This entry records the search for a crystal, among 11 crystals that contain oxygen, with a refractive index of 1.87, within 0.02. The refractive index is calculated with r2SCAN+D3(BJ) in the unnamed plane-wave code, one candidate at a time. Earlier calculations provide the minimum direct gap for every candidate, as given in the following table.

| candidate | minimum direct gap (eV) |
|---|---|
| Ca2SiO4 (I4/mmm) | 5.717 |
| InGaZnO4 (R3m) | 1.797 |
| MgO (rock salt) | 5.835 |
| TiO2 (I4_1/amd) | 2.877 |
| CaCdC2O6 (R-3) | 5.114 |
| Sr2SiO4 (I4/mmm) | 5.159 |
| CaMgC2O6 (R-3) | 6.257 |
| La2O3 (P-3m1) | 4.346 |
| GeO2 (rutile) | 2.605 |
| ZrO2 (P4_2/nmc) | 4.719 |
| HfSiO4 (I4_1/amd) | 6.404 |

Among crystals that contain oxygen, earlier results indicate that a larger minimum direct gap mostly goes with a lower refractive index. The choice of candidates follows this trend.

Calculated first, La2O3 gives a refractive index of 2.11.

With the value too high, MgO is chosen next for its larger minimum direct gap of 5.835 eV. The calculation returns 1.73.

The straight line defined by the last two results meets the target at a minimum direct gap of approximately 5.286 eV. The next calculation is therefore for Sr2SiO4, whose minimum direct gap of 5.159 eV is the closest available, and it gives 1.88.

This lies within the tolerance around the target of 1.87, so this crystal is the one sought. The search required three runs.